## Matching a set Fermi velocity within a group of crystals that contain palladium

Calculations with PBE in FLEUR MaX-R8.1 search 12 crystals that contain palladium for a Fermi velocity of 2.6 ×10⁵ m/s, within 0.2 ×10⁵ m/s. One candidate is calculated at a time. The geometries come from an earlier relaxation with LDA.

The table lists the candidates with their known mean atomic mass.

| candidate | mean atomic mass (u) |
|---|---|
| AuPd (R-3m) | 152 |
| AuHgPd2 (Heusler) | 153 |
| Mn3Pd (Pmm2) | 68 |
| FePd (CsCl type) | 81 |
| NiPd (R-3m) | 83 |
| Ni3Pd (Pmm2) | 71 |
| PdSb (NiAs type) | 114 |
| ZnPd (R-3m) | 86 |
| MnPd3 (Cu3Au type) | 94 |
| MnPd (CsCl type) | 81 |
| FePd (P4/mmm) | 81 |
| Mn2CoPd (Pmmm) | 69 |

The search was guided by earlier results for crystals that contain palladium. In these, the Fermi velocity is mostly higher where the mean atomic mass is higher. The search starts with FePd (P4/mmm). The result is 5.1 ×10⁵ m/s. The value is too high. The search moves to a lower mean atomic mass. Mn3Pd, with 68 u, gives 2.3 ×10⁵ m/s. The last two results define a straight line. It reaches the target near a mean atomic mass of 69 u. Mn2CoPd, with 69 u, is closest. It yields 2.5 ×10⁵ m/s. The crystal meets the condition. The search took three runs.